Using PW91 in VASP 6.6.1, we searched for the shear strain between [1-100] and [11-20] giving a maximum atomic spin moment of 2.832 μB for Mn3Co3AsP2 (P-62m), to within 0.007 μB. The geometries used here came from an earlier relaxation with PBE. Runs were possible only at 0, +2.25, +4.5 and +6.75 %.

The first run, at 0 %, gave 2.810 μB.

With the first run at one end of the range and its value too low, the remaining settings all lay on one side. We ran +4.5 % next and obtained 2.879 μB.

Following a straight line through the previous two runs to about +1.4 %, we ran at the nearest setting, +2.25 %, and obtained 2.847 μB.

Between the neighbouring settings 0 % and +2.25 % the result passed the target of 2.832 μB, but both values were outside the tolerance. We therefore recorded +2.25 %, whose value of 2.847 μB was closest, and noted that a straight line between the two results reached the target at about +1.3 %.